Here we search for the biaxial strain in the (100) plane at which the effective hole mass of W3MoSe4S4 (Cm) equals 0.724 mₑ to within 0.007 mₑ, using GFN1-xTB in tblite. The workflow supports runs at -0.8, 0, +0.8 and +1.6 % and at no other settings.

To begin with, we calculate at 0 % and get 0.767 mₑ.

That is too high, and one run does not tell us which way to go, so we try a second run at -0.8 %. It gives 0.831 mₑ.

From a straight line through the two latest points, the target should lie near +0.54 %. At +0.8 %, the nearest available setting, we get 0.719 mₑ.

That falls within the tolerance, which finishes the search after three runs.